**Finding the strain along [010] under uniaxial stress that gives GaAlN2 (Pmc2_1) a chosen maximum zone-centre phonon frequency without LO shift**

The question is at which strain along [010] under uniaxial stress the maximum zone-centre phonon frequency without LO shift of GaAlN2 (Pmc2_1) reaches 716.8 cm⁻¹, within 0.8 cm⁻¹. We answer it with PBEsol calculations in the unnamed code. Each run must use one of the settings -3, -2, -1 and 0 %. Other settings are not available.

We begin with 0 %, which yields 711.2 cm⁻¹. The first run used a setting at one end of the available range, and its result came out too low. Only settings on one side are left to try, so the next run uses -1 %. It gives 716.8 cm⁻¹. With this, the target of 716.8 cm⁻¹ is met within the tolerance, and the search stops.